The question here is at which share of K replaced by Na the Young's modulus of KH (rock salt) reaches 32.42 GPa, within 1.00 GPa. We answer it with PBEsol calculations in SIESTA. The available settings are limited to 0, 25, 50, 75 and 100 %.

We start at 100 % and get 49.55 GPa.

The first run already used a setting at one end of the range, and its result came out too high. That leaves only the settings on one side, so the next run uses 50 %, which gives 32.46 GPa.

This lies within the tolerance around the target of 32.42 GPa, and the search stops after two runs.